Finding the pressure at which CdSnO2 (P4/nmm) reaches a wanted change in volume per atom

For CdSnO2 (P4/nmm), we ask which pressure gives a change in volume per atom of -8.10 %, with a tolerance of 0.30 %, and answer it with PET-OMat-S runs in UPET. Runs can be performed at 1.5, 3, 4.5 and 6 GPa, but not at any intermediate setting.

The first calculation, at 6 GPa, yields -9.92 %.

Our first choice was an extreme setting, and its result was too low. All remaining candidates therefore lie on one side, and 4.5 GPa comes next, with a result of -8.07 %.

The result falls within the tolerance, and no further runs are needed.

An interpolation between runs places exactly -8.10 % near 4.52 GPa.